## The lattice parameter a of LaAgO2 (P6_3/mmc) as a function of pressure

We ask at which pressure the lattice parameter a of LaAgO2 (P6_3/mmc) reaches 3.681 Å, within 0.010 Å. SevenNet-l3i5 calculations in SevenNet answer this. Calculations are available only at 0, 5, 10 and 20 GPa.

At 0 GPa, the result is 3.831 Å.

So far the value is too high. The next setting is 10 GPa, chosen because pressure usually shortens the lattice parameters. It gives 3.684 Å.

This value is close enough to 3.681 Å. The search is complete after two runs.